In this exercise, the pressure is varied until the density of TiB2 (P6/mmm) lies within 0.006 g/cm³ of 4.716 g/cm³. The density is calculated with LDA in CP2K. The settings that can be run are 0, 2.5, 5 and 7.5 GPa, and nothing in between.

At 7.5 GPa, the first run gives 4.838 g/cm³. So far the result is too high, and it is known that pressure raises the density. The search therefore continues with 5 GPa and obtains 4.799 g/cm³.

A straight line through the last two runs reaches the target at about -0.3 GPa. The nearest available setting is 0 GPa, which gives 4.716 g/cm³. The target of 4.716 g/cm³ is now met within the tolerance, and the search is complete.